At which strain along [1-100] under uniaxial stress does the band gap of NaCoO2 (R-3m) come to 0.667 eV, within 0.004 eV? This question is answered here with LDA calculations in GPAW 26.7.0. The crystal structures used here had already been relaxed with r2SCAN before these calculations were carried out. Only the settings 0, +0.8, +1.6 and +2.4 % were available for the runs.

The search begins at 0 %, where the result is 0.752 eV. Run one used an end setting and came out too high. That leaves settings on one side only. Next is +1.6 %, which gives 0.699 eV.

The last two runs give a straight line that meets the target at roughly +2.57 %, and the run at the closest available setting, +2.4 %, gives 0.667 eV. This value is sufficiently close to the target, and so no further runs were needed.